At what share of N replaced by P does the lattice parameter a of AlGa2N3 (I-4m2) reach 3.277 Å, within 0.040 Å? Calculations with r2SCAN in the unnamed plane-wave code answer the question. The calculations could be run only at 0, 16.7, 50, 83.3 and 100 %.

At 0 %, the first calculation yields 3.153 Å.

The first run sat at one end of the range of settings, and its result came out too low. That leaves settings on one side only. The next run, at 50 %, gives 3.517 Å.

A straight line through the last two runs reaches the target at about 17 %. The nearest available setting is 16.7 %, which gives 3.286 Å.

This result is close enough to the target of 3.277 Å. The search is over after three runs.